## In-plane stress of LaCuO2 (R-3m) as a function of biaxial strain in the (0001) plane

This entry determines the biaxial strain in the (0001) plane at which LaCuO2 (R-3m) attains an in-plane stress of -3.16 GPa, within a tolerance of 0.40 GPa. The calculations use PBEsol and were run in the unnamed plane-wave code. Calculations can be performed only at the following settings: -2.4, -1.2, +1.2 and +2.4 %.

At -1.2 %, the starting point, the result is -2.14 GPa. The value obtained so far is too high. Since more stretching needs more tensile stress, the next run is made at -2.4 %, which gives -4.39 GPa. The search ends without a setting that satisfies the tolerance. The closest result, -2.14 GPa, belongs to -1.2 %. The target of -3.16 GPa lies between the results for -2.4 % and -1.2 %, and a straight line between them meets it at about -1.7 %.